This search finds the pressure that brings the lattice parameter a of AlInAsP (Pmm2) to 4.032 Å, with a tolerance of 0.003 Å. All runs were done with PET-OMAD-S in UPET 0.3.1. Only the settings 0, 0.5, 1 and 2 GPa can be used here, so any value in between has to be judged from these runs.

Run 1 is at 0 GPa and yields 4.062 Å. The current value is too high, and pressure usually shortens the lattice parameters. This points to 0.5 GPa as the next setting. The run gives 4.052 Å. Right direction, not far enough. At 1 GPa, further along, we get 4.042 Å. The last change helped but fell short. Pushing on to 2 GPa yields 4.025 Å. No setting meets the tolerance. The target of 4.032 Å lies between the results for 1 GPa and 2 GPa, which are neighbours among the available settings, but neither is close enough. The closest is 2 GPa, at 4.025 Å. A straight line between the two results reaches the target at about 1.59 GPa.